Finding the shear strain between [100] and [001] at which Ba3HfTi2O9 (P4/mmm) reaches a target mean nearest-neighbour distance

We determine at what shear strain between [100] and [001] the mean nearest-neighbour distance of Ba3HfTi2O9 (P4/mmm) comes to 2.1862 Å within a tolerance of 0.0010 Å. The calculations are carried out with PBE+U in SIESTA 5.4.2. Within the present set of calculations, the setting can take only the values 0, +2.25, +4.5 and +6.75 %, and values in between are not accessible.

We begin at +4.5 %, where the calculation yields 2.1798 Å. Since the value is too low and a single point cannot indicate which way to proceed, a second run at +6.75 % follows. It gives 2.1734 Å. A straight line through the last two runs reaches the target at about +2.3 %. The nearest available setting is +2.25 %, and there the calculation gives 2.1862 Å. With this value inside the tolerance, the search is complete after three runs.